### A search among point defects in crystals that contain cadmium for a given change in volume per atom

The task is to find, among 9 point defects in crystals that contain cadmium, one with a change in volume per atom of 0.797 % ± 0.100 %. Candidates are calculated one by one with PET-OMAD-S+D3(BJ) in UPET 0.3.1.

The table below gives the distance to the site's neighbours of each candidate, taken from earlier calculations.

| candidate | crystal structure | defect | mean distance to neighbours (Å) |
|---|---|---|---|
| Cd5Se2S3 | I-4m2 | 10% Ag | 2.50 |
| ZnCd3Se4 | P-43m | Ag-doped, cell of 32 atoms | 2.56 |
| CdS | zinc blende | Se-doped, cell of 32 atoms | 2.59 |
| CdMoTeO6 | P-42_1m | Zn-doped, cell of 36 atoms | 2.00 |
| Cd2Hg4Te3S3 | P3m1 | 8.33% Ga | 2.34 |
| CdHgS2 | Pna2_1 | Cu-doped, cell of 32 atoms | 2.25 |
| Zn4Cd8Te4Se5S3 | P1 | 12.5% Au | 2.60 |
| CdZnS2 | P-4m2 | 12.5% In | 2.47 |
| Cd4Hg2SeS5 | Cm | Te-doped, cell of 36 atoms | 2.74 |

Among point defects in crystals that contain cadmium, those with a larger distance to the site's neighbours mostly have a larger change in volume per atom. Earlier results show this. The search uses it.

Te-doped Cd4Hg2SeS5 goes first and gives 1.744 %. That is too high. The next candidate has a smaller distance to the site's neighbours. It is Se-doped CdS, at 2.59 Å, and it gives 0.798 %. This is the crystal sought. The search took two runs.